Which of 9 crystals that contain sulfur has an elastic constant C11 of 84 GPa, within 4 GPa? We calculate the elastic constant C11 for one candidate at a time, using r2SCAN in VASP 6.6.1. Earlier calculations give the volume per atom for each candidate. They are listed in the table below.

| candidate | volume per atom (Å³) |
|---|---|
| CdHg2Te2S (P3m1) | 32.2 |
| Cd3SeS2 (P-3m1) | 21.2 |
| K2S (antifluorite) | 33.9 |
| ZrS2 (fluorite) | 20.4 |
| PdS (P4_2/mmc) | 18.8 |
| ZnS (zinc blende) | 19.6 |
| Cu2PbS2 (I4/mmm) | 17.9 |
| Cd2HgTeS2 (P3m1) | 28.7 |
| AgGaS2 (P3m1) | 18.8 |

For crystals that contain sulfur, earlier results show that the volume per atom and the elastic constant C11 mostly move in opposite ways. So a larger volume per atom points to a lower elastic constant C11. I chose candidates with this in mind.

The first candidate is PdS. Its elastic constant C11 comes out as 159 GPa. Since the result is too high, we look for a larger volume per atom. Cd2HgTeS2 has 28.7 Å³. Its result is 76 GPa. Since the result is too low, we look for a smaller volume per atom. Cd3SeS2 has 21.2 Å³. Its result is 127 GPa. The search ends here without a match. From the results so far and the search rule, the wanted crystal should have a volume per atom between 21.2 Å³ and 28.7 Å³. None of the untried candidates has a volume per atom in this range. The closest result was that of Cd2HgTeS2, with 76 GPa.